The aim was to find the pressure at which the lattice parameter a of BaTi2PbO6 (Amm2) reached 7.7955 Å, within 0.0090 Å. This was done with r2SCAN calculations in VASP 6.6.1. Runs could be performed only at 0, 5, 10 and 20 GPa.

Starting at 0 GPa, the first result was 7.8796 Å. The value so far was too high. Since pressure usually shortens the lattice parameters, the next run used 5 GPa, which gave 7.8414 Å. A linear estimate from the last two runs put the target at about 11.0 GPa, so the next run was made at the nearest available setting, 10 GPa. It gave 7.7946 Å. The result lay within the tolerance of the target, so the search for 7.7955 Å was complete after three runs.